We next determine the pressure that gives FeCoNi6B4 (Amm2) a lattice parameter b of 7.077 Å, within 0.006 Å, through a series of r2SCAN calculations in VASP. Runs are available at 0, 4, 8 and 12 GPa and at no other settings.

The first run, at 0 GPa, gives 7.119 Å. The value so far is too high. Since pressure usually shortens the lattice parameters, the next run moved to 4 GPa, which gave 7.079 Å. The result falls within the tolerance, so this setting is the one we keep.